The task is to pick out, from 16 crystals of space group Cmmm, one that has a maximum zone-centre phonon frequency without LO shift of 767.0 cm⁻¹ within 30.0 cm⁻¹. We calculate the maximum zone-centre phonon frequency without LO shift for a single candidate at a time with PBE, run in VASP.

Before we start, it helps to look at what earlier calculations tell us. The following table gives the mean nearest-neighbour distance for each candidate.

| candidate | mean nearest-neighbour distance (Å) |
|---|---|
| LiTa2AgO6 | 2.095 |
| HfW | 2.865 |
| LiFeF4 | 1.961 |
| ScTaAl2O7 | 1.936 |
| Cs3RbCl4 | 3.565 |
| Ge3SnO8 | 1.928 |
| HfTiS4 | 2.446 |
| WMoSi4 | 2.608 |
| Ag3Au | 2.908 |
| VSi | 2.483 |
| NbSi | 2.599 |
| TaSi | 2.597 |
| NbW | 2.797 |
| TiRe | 2.654 |
| ScNbN2O | 1.957 |
| Ba2I2O | 3.075 |

To choose among the candidates, we rely on earlier results for crystals of space group Cmmm. In those, a larger mean nearest-neighbour distance has mostly been accompanied by a lower maximum zone-centre phonon frequency without LO shift.

1. The first candidate is HfW, and the calculation gives a maximum zone-centre phonon frequency without LO shift of 150.2 cm⁻¹.
2. Since the result is too low, the next candidate should have a smaller mean nearest-neighbour distance. Ge3SnO8, at 1.928 Å, gives 772.9 cm⁻¹.

That is close enough to 767.0 cm⁻¹, which makes this crystal the one we wanted. We needed two runs to find it.